Task: find the share of Cl replaced by Br at which the transverse speed of sound of KCl (rock salt) reaches 1.699 km/s, within 0.030 km/s. Calculations with PBEsol in VASP answer this. Runs are possible only at 0, 25, 50, 75 and 100 %.

A first calculation at 25 % returns 2.049 km/s. The value exceeds the target. To find the direction, a second run is made at 75 %. Result: 1.806 km/s. From the last two runs, a linear estimate gives roughly 97 %. 100 % is the nearest setting on offer, and it yields 1.705 km/s. This lies within the tolerance. Done in three runs.